Finding a crystal with a wanted density among crystals of space group C2/m

Which of 11 crystals of space group C2/m has a density of 5.9 g/cm³, within 0.1 g/cm³? We calculate the density for one candidate at a time with rigid-ion Morse in LAMMPS. We already have the mean atomic mass for all candidates. The table lists it.

```
candidate  mean atomic mass (u)
Mg2SiGeO6                 24.53
GeO2                      34.88
SiGeSn2O8                 38.84
MgZn2O3                   33.84
Ba2Sn3O8                  58.37
Mg2TiGeO6                 26.51
Li2ZnGeO4                 26.99
BaCa3O4                   40.20
Al2O3                     20.39
TiGe3O8                   32.81
LiAlCo2O4                 26.97
```

For crystals of space group C2/m, earlier results show that a higher mean atomic mass mostly goes with a higher density. This guides the choice. We start with Al2O3, which gives 3.8 g/cm³. The value is too low. Next comes BaCa3O4, whose mean atomic mass is higher, at 40.20 u. It gives 4.4 g/cm³. The result falls short of the target, so a higher mean atomic mass is needed. Ba2Sn3O8 has 58.37 u and gives 5.9 g/cm³. This is the crystal we looked for.